My aim in this section is to find the biaxial strain in the (001) plane at which Sc5In2N7 (C2/m) attains a mean nearest-neighbour distance of 2.214 Å, to within 0.002 Å. The calculations were done with r2SCAN, using VASP 6.6.1. The available data are limited to the settings -2.25, -1.5, -0.75 and 0 %.

The run at 0 %, with which I began, gives 2.251 Å. The value so far is too high. Since stretching a crystal usually moves its atoms apart, I move to -1.5 %, which gives 2.228 Å.

On a linear estimate from the last two runs, the target lies at about -2.41 %. The next run was therefore at -2.25 %, which is as close as the settings allow, and it gives 2.215 Å. This meets the target of 2.214 Å within the tolerance, which concludes the search.